For W4SeS7 (P3m1), the biaxial strain in the (0001) plane is sought at which the minimum direct gap comes to 1.467 eV, with a tolerance of 0.020 eV. Each run is a PBE+D3(BJ) calculation in VASP. Calculations are available only at -1, -0.5, 0, +0.5 and +1 %.

The first run, at 0 %, gives 1.391 eV. The result lies below the target. To find out which way to move, a second run is made at -1 %, giving 1.548 eV.

A linear estimate from the last two runs places the target near -0.48 %. The closest setting that can be used is -0.5 %, and it yields 1.467 eV. This satisfies the tolerance around the target 1.467 eV, and the search concludes after three runs.